At what strain along [1-100] under uniaxial stress does the band gap of SnS2 (R-3m) reach 1.069 eV, within 0.020 eV? We answer this with optB88-vdW calculations in VASP 6.6.1. All structures used here were relaxed beforehand with r2SCAN+D3(BJ). Runs are limited to 0, +1.5, +3 and +4.5 %, and no intermediate settings are available.

The first run, at 0 %, gives 1.344 eV.

At the extreme setting used first, the value was too high. Settings on one side are therefore the only ones left, and +1.5 % was tried next. It gave 1.235 eV.

This step went the right way without reaching the target. Continuing in the same direction to +4.5 % gives 0.998 eV.

From the last two runs, a linear estimate puts the target at roughly +3.6 %. The run at +3 %, the nearest available setting, gives 1.115 eV.

Between the neighbouring settings +3 % and +4.5 % the result passes the target of 1.069 eV, but neither of them falls within the tolerance. Of the two, +3 % comes closest, with 1.115 eV. Interpolating linearly, the target would be reached at about +3.6 %.

A summary of these runs, in the order in which they were performed, is given in the following table.

```
strain (%)	band gap (eV)
0	1.344
1.5	1.235
4.5	0.998
3	1.115
```